We searched for the pressure that brings the longitudinal speed of sound of BaMoO4 (I4_1/a) to 4.806 km/s within 0.030 km/s, using PBEsol in VASP 6.6.1. The possible settings are 0, 3, 6 and 12 GPa, and no others.

Starting at 0 GPa, we obtain 4.389 km/s. With the first run at an extreme setting and its value too low, the search can only continue to one side. 3 GPa gives 4.640 km/s. From a straight line through the last two runs, the estimate is 5.0 GPa. The run at 6 GPa, nearest to it, gives 4.800 km/s. At 6 GPa, 4.800 km/s meets the target of 4.806 km/s, after three runs.